**A target band gap among crystals of space group Fd-3m**

Which of 8 crystals of space group Fd-3m has a band gap of 1.4 eV, within 0.1 eV? The band gap is calculated with mBJ in VASP for one candidate at a time. The geometries had been optimized with PBEsol prior to the calculations reported here.

The table below lists each candidate together with its mean atomic mass, which is known beforehand.

\begin{tabular}{lr}
\hline
candidate & mean atomic mass (u) \\
\hline
Hf3N4 & 84.50 \\
Y2Hf2O7 & 58.80 \\
Sn3N4 & 58.88 \\
Ca2Ta2O7 & 50.37 \\
Si3N4 & 20.04 \\
Y2Ti2O7 & 35.05 \\
ScGaN2 & 35.67 \\
SiO2 & 20.03 \\
\hline
\end{tabular}

Within crystals of space group Fd-3m, earlier results link a higher mean atomic mass to a smaller value of band gap in most cases. The candidates are chosen accordingly.

The first candidate is Ca2Ta2O7, with a band gap of 3.1 eV. To bring the value down, the next candidate is Sn3N4, with a higher mean atomic mass of 58.88 u. Its result is 1.4 eV. This crystal matches the target 1.4 eV, so the search stops here after two runs.